## Searching crystals of two elements for a chosen minimum direct gap

One by one, 9 crystals of two elements can be calculated with MS-B86bl in VASP 6.6.1. The question is which of them has a minimum direct gap of 4.536 eV, within 0.100 eV.

Earlier calculations supply one number per candidate, the formation energy:

```
candidate    structure  formation energy (eV/atom)
BaBr2         fluorite                     −2.3150
CaBr2         fluorite                     −1.9875
CdBr2         fluorite                     −0.4946
SiC               P3m1                     −0.2767
SrS3              Aea2                     −1.0182
GaP        zinc blende                     −0.4059
SiGe              P3m1                      0.0337
GaP           wurtzite                     −0.3979
SiSn              P3m1                      0.1934
```

The search is guided by earlier results for crystals of two elements, in which a higher formation energy usually came with a smaller minimum direct gap.

For BaBr2, the first candidate, the result is 5.407 eV.

The value is above the target, so the next choice is CaBr2, with a higher formation energy of −1.9875 eV/atom, and it gives 4.600 eV.

That matches the target of 4.536 eV within the tolerance, so the search ends with this crystal.